Which biaxial strain in the (0001) plane gives Al2GaInO6 (R3) the density we want

Goal: find the biaxial strain in the (0001) plane at which the density of Al2GaInO6 (R3) is 5.60 g/cm³, give or take 0.01 g/cm³. The calculations are done with PBE in VASP 6.6.1. The available settings are -1.6, -0.8, 0, +0.8 and +1.6 %, and no others can be run.

The first run, at 0 %, gives 5.48 g/cm³. So far the result is too low. The physics helps here: stretching a crystal usually lowers its density. Following that, we go to -0.8 %, which gives 5.54 g/cm³. A linear estimate based on the last two runs lands at about -1.60 %. The run at the nearest setting, -1.6 %, gives 5.60 g/cm³. This falls inside the tolerance, so the search is finished.